### The biaxial strain in the (110) plane that gives GaMoAs (I4mm) a chosen strain normal to the plane

The target is a strain normal to the plane of 0.338 % for GaMoAs (I4mm), within 0.060 %. The setting to vary is biaxial strain in the (110) plane. Each run uses PBEsol in GPAW 26.7.0. The settings at which a calculation may be performed are restricted to -1.6, -0.8, +0.8 and +1.6 %.

Start at -1.6 %. The result is 0.622 %.
So far the result was too high. It is known that a crystal that is stretched in a plane usually gets thinner across it. That pointed to -0.8 % as the next setting. The run gave 0.305 %.
The target is met within the tolerance. That ends the search after two runs.
For exactly 0.338 %, interpolation between the runs gives about -0.883 %.